# Selection of a crystal with a chosen density from crystals that contain sulfur

Candidates from a set of 14 crystals that contain sulfur are calculated in turn, with LDA in VASP, until one has a density within 0.30 g/cm³ of 9.56 g/cm³. Known values of mean atomic mass for the candidates are listed below.

| candidate | structure | mean atomic mass (u) |
|---|---|---|
| Sn4Te2SeS | C2/m | 105.1 |
| IrAsS | Pmn2_1 | 99.7 |
| WSO6 | P6/mmm | 39.0 |
| Au2GeS3 | Cc | 93.8 |
| MgZn2S3 | Cm | 41.9 |
| WMoSeS3 | Cm | 75.8 |
| In2CS | P3m1 | 68.4 |
| Al4Se3S | P3m1 | 47.1 |
| Pb3TeSeS | P3m1 | 143.4 |
| ReWSe3S | P3m1 | 106.5 |
| IrSbS | Pmn2_1 | 115.3 |
| TaSO | Pmn2_1 | 76.3 |
| Ti3TaS8 | P-3m1 | 48.4 |
| SrGaSO2 | P4/mmm | 44.3 |

The choice is guided by earlier results for crystals that contain sulfur. In these, a higher mean atomic mass mostly accompanies a higher density.

TaSO is calculated first and gives a density of 8.49 g/cm³. To raise the value, a candidate with a higher mean atomic mass is taken: Au2GeS3, at 93.8 u. The result is 7.53 g/cm³. The result for Au2GeS3 moved away from the target, against the rule of thumb. The mean atomic mass is evidently not all that counts. The search continues. Since the value is too low, the search moves to a higher mean atomic mass. IrSbS, with 115.3 u, gives 10.19 g/cm³. By a linear estimate from the last two results, the target corresponds to a mean atomic mass near 110.2 u. ReWSe3S, with 106.5 u, is the closest remaining candidate and gives 9.45 g/cm³. The target was 9.56 g/cm³. This crystal meets it within the tolerance, so the search stops here.